For SiGe2 (C2/m), the share of Si replaced by Al is sought at which the lattice parameter b equals 4.0087 Å to within 0.0020 Å. The runs are done with MACE-MPA-0 in MACE 0.3.16. The available settings are limited to 0, 8.33, 12.5 and 25 %.

The run at 12.5 % comes first and gives 3.9907 Å. The first value falls short of the target. A run at 0 % is needed to show the direction and yields 3.9742 Å. A straight line through the last two runs reaches the target at about 26.1 %. The nearest available setting, 25 %, gives 4.0080 Å. This meets the target of 4.0087 Å within the tolerance, and the search stops after three runs.

The table below lists all runs described above, in the order in which they were made.

```json
[
  {"share replaced (%)": 12.5, "b (Å)": 3.9907},
  {"share replaced (%)": 0, "b (Å)": 3.9742},
  {"share replaced (%)": 25, "b (Å)": 4.0080}
]
```